Which of these 14 crystals that contain aluminium has a band gap of 1.053 eV, within 0.100 eV? I calculated the band gap with G0W0@PBE in VASP, one candidate at a time. Before these calculations, the structures had been relaxed with rev-vdW-DF2. Known mean atomic mass of the candidates:

| candidate | structure | mean atomic mass (u) |
|---|---|---|
| AlB2N3 | P6_3/mcm | 15.10 |
| AlB3PN3 | Imm2 | 16.55 |
| AlBN2 | Pmma | 16.45 |
| AlBN2 | Pm | 16.45 |
| AlGa2BN4 | P3m1 | 29.16 |
| AlB2N3 | Cm | 15.10 |
| AlBN2 | P3m1 | 16.45 |
| AlN | P6_3/mmc | 20.49 |
| AlN | P-6m2 | 20.49 |
| AlGaO3 | R3m | 28.94 |
| AlBN2 | Pmmn | 16.45 |
| Al2B2AsN3 | Pmm2 | 24.07 |
| Al2SeS | P-6m2 | 41.25 |
| AlInTeSe | P3m1 | 87.09 |

I chose the next candidate using a trend from earlier results for crystals that contain aluminium: where the mean atomic mass is higher, the band gap is mostly smaller. The first candidate is AlB2N3 (Cm), and its band gap comes out as 4.569 eV. Since the result is above the target, I picked AlInTeSe, with a higher mean atomic mass of 87.09 u. Its result is 1.115 eV. This crystal is the match, and the search is finished after two runs.